**A search of crystals of two elements for a given Fermi velocity**

The question to be answered is which of 14 crystals of two elements has a Fermi velocity of 3.830 ×10⁵ m/s, within 0.300 ×10⁵ m/s. The Fermi velocity is calculated for one candidate at a time with WC+SOC in FLEUR MaX-R8.1. Prior to these calculations, each crystal structure was relaxed with r2SCAN.

The following table gives the known mean atomic mass of every candidate.

| candidate | mean atomic mass (u) |
|---|---|
| MoP (WC type) | 63.5 |
| InAg3 (Cu3Au type) | 109.6 |
| WC (WC type) | 97.9 |
| TiAl (P4/mmm) | 37.4 |
| AlMo (Cmmm) | 61.5 |
| CuAg2 (I4/mmm) | 93.1 |
| AuSi (NiAs type) | 112.5 |
| NbP (WC type) | 61.9 |
| PtRu (P4/mmm) | 148.1 |
| TaAl (Cmmm) | 104.0 |
| AuSn (NiAs type) | 157.8 |
| CuAu2 (I4/mmm) | 152.5 |
| AuPb (NiAs type) | 202.1 |
| InAu3 (Cu3Au type) | 176.4 |

For crystals of two elements, earlier results indicate that the Fermi velocity is mostly higher where the mean atomic mass is higher. This trend is used in choosing the next candidate.

A first calculation is made for AuSi, giving 8.294 ×10⁵ m/s. Since the result exceeds the target, the next candidate should have a lower mean atomic mass. TiAl is chosen (37.4 u), and 3.658 ×10⁵ m/s is obtained. The search is concluded here, as this crystal gives the required value.